## Matching a wanted Grüneisen parameter within a set of crystals that contain antimony

Which of 9 crystals that contain antimony has a Grüneisen parameter of 0.74, within 0.04? The Grüneisen parameter is calculated for one candidate at a time with PBEsol in VASP.

Values of the bulk modulus, known from earlier calculations, are listed for all candidates below.

| candidate | structure | bulk modulus (GPa) |
|---|---|---|
| Y4SbP3 | Pm-3m | 82.4 |
| GaIn2Sb3 | I-4m2 | 45.1 |
| BSb | zinc blende | 106.3 |
| BaSb2O6 | P-31m | 93.5 |
| YSc3Pt4Sb4 | P-43m | 121.4 |
| TaNb3Ru4Sb4 | P-43m | 188.4 |
| AlInSbAs | P3m1 | 54.2 |
| Ba2Mg4Sb3As | Cm | 41.3 |
| Ga4SbP3 | P-43m | 73.5 |

For crystals that contain antimony, previous results indicate that the Grüneisen parameter is mostly larger where the bulk modulus is higher. The choice of candidates is guided accordingly.

The first candidate is AlInSbAs, with a Grüneisen parameter of 0.51.

The last value being too low, Ga4SbP3 follows, with a higher bulk modulus of 73.5 GPa. It returns 0.74.

This crystal therefore meets the requirement, and the search concludes after two runs.